For Al5GaN6 (P31m), we look for the biaxial strain in the (11-20) plane that gives a minimum direct gap of 3.391 eV within 0.020 eV. The minimum direct gap is calculated with RPBE+D3, using GPAW. The structures used here are not relaxed with the same method. They were relaxed earlier with PBE. For this question, the set of allowed settings is fixed: -2, -1, 0, +1 and +2 %.

Run 1 is at 0 % and gives 3.671 eV. Too high. A single run does not say which way to change the setting, so the next run is at +2 %. It gives 3.392 eV. This is within the tolerance, so the search ends.